To find a formation energy of -0.425 eV/atom within 0.080 eV/atom among 10 crystals of space group C2, the candidates are calculated one by one with PBE in the unnamed code.

The volume per atom of the candidates, as obtained in earlier calculations, is summarised in the following table.

| candidate | volume per atom (Å³) |
|---|---|
| ScInN2 | 12.28 |
| TaNb3P4 | 15.97 |
| CsNiAs2Te7 | 36.15 |
| ScGaN2 | 10.69 |
| AlInHgSe2S2 | 26.72 |
| ScAlN2 | 10.06 |
| ScInGe2O7 | 13.15 |
| Nb2ZnCdO7 | 14.93 |
| Al3In2As5 | 25.66 |
| CsVAs2Te7 | 42.93 |

Earlier results for crystals of space group C2 show that those with a larger volume per atom mostly have a higher formation energy. This guides the choice of candidates.

Starting with ScInN2, the formation energy is found to be -0.731 eV/atom. The result lies below the target. The search therefore moves to TaNb3P4, whose volume per atom is larger at 15.97 Å³, and obtains -1.024 eV/atom. Against the rule of thumb, the result for TaNb3P4 lies further from the target. The volume per atom alone does not determine the outcome, so the search proceeds. Because the result is too low, Al3In2As5 is calculated next. Its volume per atom of 25.66 Å³ is larger, and it yields -0.386 eV/atom. This is the crystal that was looked for, and the search ends.